Which of the crystals that contain zinc comes closest to the wanted band gap

The goal is a crystal with a band gap of 0.891 eV, within 0.100 eV, from among 12 crystals that contain zinc. Each candidate is computed separately using PBEsol+D3(BJ) in SIESTA.

Values of the mean nearest-neighbour distance from earlier calculations are given below for all candidates.

| candidate | mean nearest-neighbour distance (Å) |
|---|---|
| Zn2SeS (P-4m2) | 2.3577 |
| Zn6P3Br2Cl (P31m) | 2.3452 |
| Zn5Te2S3 (I-4m2) | 2.4228 |
| Zn3Cd2S5 (R3m) | 2.3555 |
| Mg3ZnO4 (P-43m) | 1.9749 |
| Zn3HgSe2S2 (Pmm2) | 2.3826 |
| ZnO (P4_2/mnm) | 1.9260 |
| MgZnO2 (R3m) | 1.9641 |
| ZnCdTe2 (P3m1) | 2.6700 |
| ZnCdC2O6 (R-3) | 1.4775 |
| Mg3ZnO4 (Cmmm) | 2.0945 |
| Zn5SeS4 (I-4m2) | 2.3289 |

Earlier results for crystals that contain zinc show that those with a larger mean nearest-neighbour distance mostly have a smaller band gap. This guides the choice.

Starting with Mg3ZnO4 (P-43m), the result is 2.679 eV. This is too high, so a crystal with a larger mean nearest-neighbour distance is next: Zn5Te2S3, with 2.4228 Å. It gives 1.261 eV. By a linear estimate from the last two results, the target corresponds to a mean nearest-neighbour distance near 2.5397 Å. ZnCdTe2, with 2.6700 Å, is the closest remaining candidate and gives 0.952 eV. The result matches the target of 0.891 eV within the tolerance. This crystal is the one looked for.